The aim here is a density of 3.14 g/cm³ for Mg3FeS8 (R-3), to within 0.01 g/cm³, by adjusting the biaxial strain in the (11-20) plane. Each trial is a calculation with PET-OMat-S in UPET. Only the following settings can be computed: -4.5, -3, -1.5 and 0 %.

At -4.5 %, the starting point, the result is 3.24 g/cm³. It is known that stretching a crystal usually lowers its density. Because the result obtained so far is too high, the next run uses -3 %, and it yields 3.18 g/cm³. Following a straight line through the latest two runs leads to roughly -2.0 %. At -1.5 %, the closest setting, the value is 3.12 g/cm³. The search ends without a match. Between -3 % and -1.5 %, which sit next to each other among the available settings, the result passes through 3.14 g/cm³, but neither run lands close enough. Of the two, -1.5 % comes nearest, at 3.12 g/cm³. Interpolating in a straight line suggests the target would be reached at about -2.0 %.

Taken together, the runs described above look like this, listed in the order they were performed.

| strain (%) | density (g/cm³) |
|---|---|
| -4.5 | 3.24 |
| -3 | 3.18 |
| -1.5 | 3.12 |